# Search over biaxial strain in the (0001) plane for a given volume per atom in AlGa2N3 (P3m1)

This section looks for the biaxial strain in the (0001) plane at which the volume per atom of AlGa2N3 (P3m1) is 11.749 Å³, within 0.050 Å³. All runs use PBEsol in VASP. Calculations can be carried out only at the following settings: 0, +1.5, +3 and +4.5 %.

At 0 %, the first run gives 11.069 Å³. It is known that stretching a crystal usually gives it more volume. With the current value too low, the search moves to +1.5 %, and the run returns 11.333 Å³. A straight line through the last two runs reaches the target at about +3.9 %. The nearest available setting is +4.5 %, which gives 11.875 Å³. At +3 %, chosen between +1.5 % and +4.5 % because the target lies between their results, the run gives 11.601 Å³. The search ends without a match. Settings +3 % and +4.5 % are neighbours, and their results bracket the target of 11.749 Å³, yet both fall outside the tolerance. Of the two, +4.5 % comes closest at 11.875 Å³. Linear interpolation places the target at about +3.8 %.